At what biaxial strain in the (010) plane does CaH2 (Pnma) reach a band gap of 2.934 eV, within 0.009 eV? I addressed this with a series of PBE+D3(BJ) calculations in SIESTA. Calculations can be carried out only at the following settings: -2.4, -1.6, -0.8 and 0 %.

The first run, at 0 %, gave 3.018 eV. Starting from an extreme setting gave a value that was too high. With every remaining setting on one side, −0.8 % was tried next, and the result was 2.985 eV.

The last two runs, joined by a straight line, point to about −2.04 %. At −2.4 %, the closest available setting, I obtained 2.838 eV. A straight line through the last two runs reaches the target at about −1.36 %. The nearest available setting is −1.6 %, which gave 2.939 eV. This is close enough to 2.934 eV to fall within the tolerance, so no further runs were needed.